Selecting a crystal by effective electron mass from crystals of two elements

Among 11 crystals of two elements, which one reaches an effective electron mass of 0.061 mₑ within 0.010 mₑ? PBE+D3(BJ) calculations in GPAW test one candidate at a time. All structures come from an earlier relaxation with PBEsol. From earlier calculations, the candidates have the following values of band gap:

```
candidate    structure  band gap (eV)
BN         zinc blende          4.518
SiO2            P3_121          5.893
AlN        zinc blende          3.249
SiO2              C2/c          5.746
BeTe          wurtzite          2.954
Al7Te10            R32          1.464
Ga2S3               Cc          1.884
BeO           wurtzite          7.559
In2S3               Cc          1.648
CdSe          wurtzite          0.652
BeTe       zinc blende          3.010
```

The search is guided by a trend seen in earlier results for crystals of two elements: where the band gap is larger, the effective electron mass is mostly larger as well.

1. The search starts with BeTe (wurtzite), which gives 0.249 mₑ.
2. To lower the result, a crystal with a smaller band gap is taken: Al7Te10 (1.464 eV). Its result is 0.806 mₑ.
3. The rule of thumb fails for Al7Te10, whose result moved away from the target. The band gap does not settle the matter alone. To lower the result, a crystal with a smaller band gap is taken: CdSe (0.652 eV). Its result is 0.065 mₑ.

This is the crystal that was looked for, and the search stops here.